The search here runs through 13 crystals that contain strontium, looking for an elastic constant C13 of 66.98 GPa within 3.00 GPa. Each candidate is calculated in turn with MACE-MPA-0, using MACE 0.3.16. The table below lists the formation energy of each candidate, taken from earlier calculations.

| candidate | formation energy (eV/atom) |
|---|---|
| BaSr2Ti3O9 (P-3m1) | -3.27 |
| Sr2NbPbO6 (P4/mmm) | -2.37 |
| SrEuTi2O6 (P4/mmm) | -3.29 |
| BaSrIrO4 (I4mm) | -2.03 |
| SrTi3O6 (P4/mmm) | -2.83 |
| SrTiNi2Sb2 (R3m) | -0.62 |
| SrAlInO4 (R3m) | -2.40 |
| SrHfRu2Si2 (P4mm) | -0.55 |
| Sr2TiIrS6 (I4/m) | -1.16 |
| Ba2Sr7 (P-3m1) | 0.01 |
| Sr4As2O (I4/mmm) | -1.65 |
| SrAgO2 (P4/mmm) | -1.60 |
| SrPbSe2 (R-3m) | -1.31 |

Among crystals that contain strontium, a higher formation energy has mostly gone together with a lower elastic constant C13 in earlier results, and that pattern guides the search.

The search starts with SrAgO2, which gives 20.59 GPa. To bring the value up, a crystal with a lower formation energy is chosen: SrTi3O6, at -2.83 eV/atom. It gives 105.50 GPa. Joining the last two results with a straight line points to a formation energy of roughly -2.27 eV/atom. That makes Sr2NbPbO6, with -2.37 eV/atom, the next choice. It returns 58.41 GPa. A straight line through the last two results puts the target at a formation energy of about -2.45 eV/atom. Of the candidates left, SrAlInO4 comes nearest (-2.40 eV/atom), and it gives 102.02 GPa. In the end, no crystal turned up. Between -2.40 eV/atom and -2.37 eV/atom is where the formation energy of the sought crystal ought to fall, according to both the rule behind the search and the values obtained so far, but every candidate not yet tried lies outside that band. The best near miss was Sr2NbPbO6, at 58.41 GPa.